### Adjusting thickness of a film with (11-20) faces to reach a set mean nearest-neighbour distance for TiNbN2 (P-6m2)

Task: find the thickness of a film with (11-20) faces at which the mean nearest-neighbour distance of TiNbN2 (P-6m2) reaches 2.010 Å, within 0.004 Å. Calculations use MACE-MPA-0 in MACE. No settings other than 4.4, 5.9, 7.4 and 8.9 Å can be run.

Run 1 at 5.9 Å: 2.048 Å. This is too high, and the direction is not yet known. A second run at 7.4 Å gives 2.069 Å.

The step was in the wrong direction. A run at 4.4 Å, on the other side, returns 2.013 Å. This agrees with the target within tolerance, which ends the search.